# Searching crystals that contain silicon for a target bulk modulus

Among 12 crystals that contain silicon, we seek one whose bulk modulus equals 118.49 GPa within 3.00 GPa. The bulk modulus is computed with r2SCAN+rVV10 in the unnamed plane-wave code, for a single candidate per run. Previous calculations provide the volume per atom of all candidates, and we summarise them in the table that follows.

\begin{tabular}{lrr}
\hline
candidate & structure & volume per atom (Å³) \\
\hline
Si3Ge2SnC6 & P-62m & 15.64 \\
Y2Si2O7 & P2\_1/m & 12.72 \\
SiGeS4 & P-4m2 & 21.52 \\
Ba2SiN2Cl2 & C2/m & 25.83 \\
SiGe3 & P-4m2 & 21.85 \\
ZrSi3O8 & Cmmm & 8.96 \\
Ba3SrSi8 & R32 & 24.69 \\
MgSiP2 & I-42d & 20.73 \\
MgSiAs2 & I-42d & 23.20 \\
TiSiS4 & P-4m2 & 22.12 \\
MgSiAsP & I2\_12\_12\_1 & 21.91 \\
SiGe & zinc blende & 21.16 \\
\hline
\end{tabular}

To guide the choice, we rely on a trend seen in earlier results for crystals that contain silicon: where the volume per atom is larger, the bulk modulus is mostly lower.

We start with SiGe3 and obtain a bulk modulus of 80.34 GPa.

Since we are below the target, we move to a smaller volume per atom. MgSiP2, at 20.73 Å³, gives 80.20 GPa.

Contrary to the rule of thumb, MgSiP2 took us further from the target. The volume per atom evidently does not decide everything, and the search goes on. Since we are below the target, we move to a smaller volume per atom. Si3Ge2SnC6, at 15.64 Å³, gives 86.80 GPa.

We are below the target and go to a smaller volume per atom: the calculation for Y2Si2O7, with a volume per atom of 12.72 Å³, yields 117.88 GPa.

That meets the target of 118.49 GPa, so the search stops with this crystal.